Which of these 13 crystals of space group P-3m1 has a minimum optical phonon frequency of 37.5 cm⁻¹, within 3.0 cm⁻¹? I calculated the minimum optical phonon frequency one candidate at a time with PET-MAD-S 1.6 in UPET 0.3.1. For each candidate, the bulk modulus from earlier calculations is as follows.

| candidate | bulk modulus (GPa) |
|---|---|
| Cd6Te5Se | 51.5 |
| Ca2NF | 72.0 |
| ScTaP2 | 128.7 |
| NbMo3N4 | 296.6 |
| Li2AgHF2 | 57.1 |
| Rb4VGaF12 | 21.3 |
| CdAg2Au | 90.3 |
| Nb2Mo | 135.9 |
| CuAuSn2 | 82.4 |
| KAgI2 | 21.5 |
| CdAuSn2 | 56.1 |
| V3WP4 | 187.5 |
| Mg3Pd2 | 69.5 |

The choice leans on earlier results for crystals of space group P-3m1, where a higher bulk modulus has mostly meant a higher minimum optical phonon frequency.

Candidate 1 is Cd6Te5Se, with a minimum optical phonon frequency of 15.4 cm⁻¹. The result is below the target, so the next candidate should have a higher bulk modulus. CdAg2Au has 90.3 GPa and comes out at 44.8 cm⁻¹. A straight line through the last two results puts the target at a bulk modulus of about 80.7 GPa. Among the remaining candidates, CuAuSn2 comes nearest, at 82.4 GPa. It gives 69.5 cm⁻¹. Against the rule of thumb, CuAuSn2 moved away from the target. Bulk modulus is a guide, not the whole story. With the result above the target, we chose CdAuSn2, which had a lower bulk modulus at 56.1 GPa, and got 39.0 cm⁻¹. That matches the target of 37.5 cm⁻¹, and the search is done after four runs.